Calculations with PBE in GPAW 26.7.0 were performed for one candidate at a time, to identify which of 10 crystals of space group P-4m2 has a maximum zone-centre phonon frequency without LO shift of 206 cm⁻¹ within 10 cm⁻¹. The candidates and their mean nearest-neighbour distances, as obtained in earlier calculations, are as follows.

```
candidate,mean nearest-neighbour distance (Å)
MgCuS2,2.3398
AlInBi2,2.8388
GaAl3As4,2.4846
Ga4BiSb3,2.7075
InCuSe2,2.5005
ZrHfS4,2.5446
MgZnSe2,2.5188
YNbO4,2.0914
Al2BiAs,2.5896
AlBSb2,2.4364
```

For crystals of space group P-4m2, earlier results indicate that the maximum zone-centre phonon frequency without LO shift tends to be lower when the mean nearest-neighbour distance is larger. This was used to select the next candidate.

1. For MgZnSe2, the first candidate, the calculated maximum zone-centre phonon frequency without LO shift is 294 cm⁻¹.
2. This is above the target, so a crystal with a larger mean nearest-neighbour distance was chosen next: Ga4BiSb3, whose mean nearest-neighbour distance is 2.7075 Å. It gives 209 cm⁻¹.

This crystal is the one sought, and the search ends after two runs.